Among 9 crystals that contain tungsten, the task is to find one with a formation energy of −1.792 eV/atom, within 0.070 eV/atom. Candidates were run with PBE in Quantum ESPRESSO 7.5, one by one.

Below are the candidates with their mean atomic mass, a property known in advance.

| candidate | structure | mean atomic mass (u) |
|---|---|---|
| WO3 | Cmcm | 58.0 |
| KWN2F | P4/mmm | 54.0 |
| MgHgW2O8 | P2 | 60.0 |
| AlIn5WO12 | P1 | 51.4 |
| WMoO6 | Pmm2 | 47.0 |
| WMoSi2Ge2 | Amm2 | 80.2 |
| W3MoSi6Ge2 | C2/m | 80.1 |
| Ta2CoW | Heusler | 151.2 |
| TaW3N4 | Amm2 | 98.6 |

Within crystals that contain tungsten, the mean atomic mass and the formation energy have mostly risen together in earlier results: a higher mean atomic mass, a higher formation energy. That helps decide where to look.

The first candidate is WMoSi2Ge2, whose formation energy comes out at −0.197 eV/atom.

That is too high, so a crystal with a lower mean atomic mass comes next: WMoO6, with a mean atomic mass of 47.0 u. It gives −2.024 eV/atom.

Drawing a straight line through the two most recent results gives a mean atomic mass of roughly 51.2 u. Among those left, AlIn5WO12 (51.4 u) is nearest, and its result is −1.827 eV/atom.

The search is finished: this is the crystal that was sought, found after three runs.